The aim is to find the share of Se replaced by Te at which the lattice parameter c of LiFeSeS (P3m1) equals 6.43 Å to within 0.02 Å. I use LDA calculations carried out with the unnamed plane-wave code. For this question I was limited to 0, 25, 75 and 100 %.

A first calculation at 100 % results in 6.91 Å. I began at an extreme of the setting range and obtained a value above the target. That left settings on one side only, and I continued with 75 %, which yielded 6.75 Å. From a linear estimate based on the last two runs, I expect the target near 25 %. I run the closest available setting, 25 %, and obtain 6.52 Å. A linear estimate from the last two points gives about 5 %. I therefore run at 0 %, the nearest available setting, and get 6.42 Å. The run at 0 % gives 6.42 Å and thus meets the target. In total, I needed four runs.